### Density across crystals that contain phosphorus: finding a match to the target

Among 10 crystals that contain phosphorus, I looked for one with a density of 7.4 g/cm³ (within 0.1 g/cm³), calculating the candidates one after another with PET-OMat-S in UPET 0.3.1. Each candidate comes with a known mean atomic mass, listed here.

| candidate | structure | mean atomic mass (u) |
|---|---|---|
| B4SbP3 | I-42m | 32.24 |
| CrP2O6 | P-31m | 23.33 |
| Al2Ni3P | R-3m | 43.50 |
| Al6As4PN | Pmm2 | 42.21 |
| ErP | rock salt | 99.12 |
| InCd3As2P | P-6m2 | 90.41 |
| VP | NiAs type | 40.96 |
| BiPSe4 | Cm | 92.64 |
| AlIn7Sb5P3 | P3m1 | 95.78 |
| GaFe2P | P2_1 | 53.10 |

For crystals that contain phosphorus, earlier results show that the density is mostly higher where the mean atomic mass is higher, so the search follows that trend. The first candidate is BiPSe4, and its density comes out at 4.3 g/cm³. The result is too low, so a crystal whose mean atomic mass is higher comes next. That is ErP (99.12 u), which gives 7.4 g/cm³. This crystal fits the requirement, so no further candidates need to be checked.